This search covers 12 crystals that contain chlorine. It seeks a band gap of 3.690 eV (tolerance 0.100 eV) and calculates it with B3LYP in VASP 6.6.1 for one candidate at a time. The structures used here were relaxed with PBEsol in advance. Known mean atomic masses of the candidates:

\begin{tabular}{lr}
\hline
candidate & mean atomic mass (u) \\
\hline
CsMgCl3 (R-3m) & 53 \\
Cs2ScTlCl6 (Fm-3m) & 73 \\
K2PtCl4 (P4/mmm) & 59 \\
Cs2AgAuCl6 (I4/mmm) & 78 \\
Rb2CdI3Cl (Immm) & 100 \\
CsMnCl3 (R3m) & 59 \\
CsCdCl3 (R-3m) & 70 \\
Rb2ScTlCl6 (Fm-3m) & 63 \\
CsRbScTlCl6 (F-43m) & 68 \\
Cs2ScCuCl6 (P-3m1) & 59 \\
RbLiBrCl (R3m) & 52 \\
Rb2CdICl3 (Immm) & 74 \\
\hline
\end{tabular}

The choice is guided by earlier results for crystals that contain chlorine: where the mean atomic mass is higher, the band gap is mostly smaller. First: Cs2AgAuCl6, with a band gap of 1.472 eV. Below the target. A lower mean atomic mass is tried with K2PtCl4 (59 u), which gives 3.702 eV. This crystal is the one looked for, found after two runs.